Screening crystals of space group P-62m that contain lead by elastic constant C12

Which of 8 crystals of space group P-62m that contain lead has an elastic constant C12 of 27 GPa, within 2 GPa? We answer this by calculating the elastic constant C12 with PET-OMat-S in UPET, one candidate after the other.

Earlier calculations give the formation energy of each candidate, listed in the table below.

<table>
<tr><th>candidate</th><th>formation energy (eV/atom)</th></tr>
<tr><td>ThIrPb</td><td>−0.61</td></tr>
<tr><td>ThCoPb</td><td>−0.26</td></tr>
<tr><td>LiMg10Pb</td><td>−0.02</td></tr>
<tr><td>Li6CoPb2</td><td>−0.01</td></tr>
<tr><td>ThNiPb</td><td>−0.37</td></tr>
<tr><td>Mg10InPb</td><td>−0.03</td></tr>
<tr><td>ThPtPb</td><td>−0.77</td></tr>
<tr><td>Mg10ZnPb</td><td>−0.01</td></tr>
</table>

The search is guided by a trend seen in earlier results for crystals of space group P-62m that contain lead. Those with a higher formation energy mostly have a lower elastic constant C12.

1. The search begins with LiMg10Pb, whose elastic constant C12 is 24 GPa.
2. Too low, so we choose a lower formation energy. The next candidate is Mg10InPb (−0.03 eV/atom), which gives 27 GPa.

That settles it after two runs: this crystal is the one we were looking for.